## Finding a crystal with a given mean nearest-neighbour distance among crystals of space group Pmm2

To find which of 12 crystals of space group Pmm2 reaches a mean nearest-neighbour distance of 2.71 Å within 0.03 Å, candidates are calculated in turn with SevenNet-0+D3(BJ) in SevenNet 0.13.0.

For all candidates, the mean atomic mass is known in advance, as shown below.

| candidate | mean atomic mass (u) |
|---|---|
| ScBiO3 | 60 |
| SrMgHfPbO6 | 59 |
| NaLiTa2O6 | 49 |
| AlB7P8 | 22 |
| HfTiN2Cl2 | 54 |
| KYSO | 44 |
| Zr2HfTiO8 | 45 |
| Zn2Cd4Te5Se | 108 |
| KLaHfTiO6 | 50 |
| In2SbAs | 107 |
| KLiTa2O6 | 50 |
| AlB3N4 | 14 |

Among crystals of space group Pmm2, a higher mean atomic mass has mostly gone together with a larger mean nearest-neighbour distance in earlier results, and the search uses this as a guide.

The first calculation, for KYSO, yields a mean nearest-neighbour distance of 2.42 Å. As the result falls short of the target, we turn to a crystal with a higher mean atomic mass, namely ScBiO3 (60 u), which yields 2.14 Å. The result for ScBiO3 moved away from the target, contrary to the rule of thumb, so the mean atomic mass is evidently not all that counts. The search continues. Since the last result is too low, In2SbAs is chosen next for its higher mean atomic mass of 107 u. The calculation gives 2.72 Å. Its result matches the target of 2.71 Å within the tolerance, so the search stops after three runs with this crystal.